This memo tracks a search over 10 crystals of three elements. Target maximum zone-centre phonon frequency without LO shift: 663.14 cm⁻¹, within 20.00 cm⁻¹. Runs use MACE-MPA-0+D3(BJ) in MACE, one crystal at a time. Earlier calculations give the mean nearest-neighbour distance of each candidate:

```
candidate                  mean nearest-neighbour distance (Å)
LaAlO3 (cubic perovskite)                                 2.05
Zn4Se3S (R3m)                                             2.41
LuGa3O6 (R3)                                              1.96
Al2TeO6 (P-42_1m)                                         1.87
Mg3BeO4 (P3m1)                                            1.84
NbCu3O4 (P-43m)                                           2.01
YTaO4 (C2/m)                                              1.98
MgHg4Te5 (Imm2)                                           2.81
TiSiO4 (I4_1md)                                           1.80
SnTeO4 (Cmmm)                                             2.11
```

Guide for the choice: among crystals of three elements, a larger mean nearest-neighbour distance has mostly come with a lower maximum zone-centre phonon frequency without LO shift in earlier results. NbCu3O4 is calculated first and gives 690.14 cm⁻¹. Too high. We choose LaAlO3, with a larger mean nearest-neighbour distance of 2.05 Å. It gives 648.32 cm⁻¹. This crystal fits the target 663.14 cm⁻¹. The search ends here, after two runs.